Choice of the biaxial strain in the (0001) plane for a prescribed strain normal to the plane of Au5Sn (R32)

For Au5Sn (R32), the biaxial strain in the (0001) plane required for a strain normal to the plane of -3.7 % within 0.4 % is located by successive r2SCAN runs in VASP 6.6.1. Calculations are available only at the following settings: -3, -1.5, +1.5 and +3 %.

The first setting, -3 %, yields 4.1 %.

It is known that a crystal that is stretched in a plane usually gets thinner across it. As the value so far is too high, the search moves to +1.5 %, which gives -1.8 %.

A straight line through the last two runs reaches the target at about +2.9 %. The nearest available setting, +3 %, gives -3.7 %.

This lies within the tolerance, and the search ends.